Search for a prescribed electron affinity among films with (100) faces

Among 10 films with (100) faces, we seek one with an electron affinity of 2.506 eV ± 0.100 eV, computing candidates in turn with PBEsol using VASP 6.6.1.

From earlier calculations, the candidates have the following band gaps:

| candidate | crystal structure | film | band gap (eV) |
|---|---|---|---|
| MgZnO2(100) | Pmn2_1 | 4.9 Å | 2.23 |
| ZnCd2S3(100) | C2 | 18.0 Å | 1.56 |
| Si3GeC2(100) | C2 | 14.9 Å | 0.19 |
| MgZn2Te2Se(100) | Imm2 | 8.5 Å | 1.97 |
| HfSnS4(100) | P2_1 | 18.6 Å | 0.62 |
| Ba2ZrO4(100) | I4/mmm | 8.3 Å | 2.86 |
| GaIn2As3(100) | Imm2 | 6.3 Å | 0.32 |
| ZrSeO(100) | P4/nmm | 3.6 Å | 1.26 |
| MgSiO3(100) | Pnma | 9.9 Å | 3.47 |
| K2PtH4(100) | I4/mmm | 14.2 Å | 2.45 |

Guided by earlier results, in which films with (100) faces with a larger band gap mostly show a smaller electron affinity, the search proceeds accordingly. The first candidate, MgZnO2(100), gives 3.453 eV. The value is too high. Ba2ZrO4(100), with a larger band gap (2.86 eV), gives 1.026 eV. The linear estimate is a band gap of about 2.48 eV. K2PtH4(100), whose band gap is 2.45 eV, comes nearest and gives 2.525 eV. The search stops here: this is the crystal sought.